**Adjusting biaxial strain in the (100) plane to reach a set density for Au3F8 (P2_1/c)**

Task: find the biaxial strain in the (100) plane at which the density of Au3F8 (P2_1/c) reaches 7.224 g/cm³, within 0.020 g/cm³. Calculations use PBE+D3(BJ) in VASP 6.6.1. Only -1.5, 0, +1.5 and +3 % are available as settings for the runs.

The first run, at 0 %, gives 7.323 g/cm³.

Status: the value is too high. It is known that stretching a crystal usually lowers its density. Setting +1.5 % lies on the side this indicates, and its result is 7.210 g/cm³.

That meets the target of 7.224 g/cm³ within the set tolerance, so no further runs are needed.

From the runs, the setting for exactly 7.224 g/cm³ is estimated by interpolation at about +1.31 %.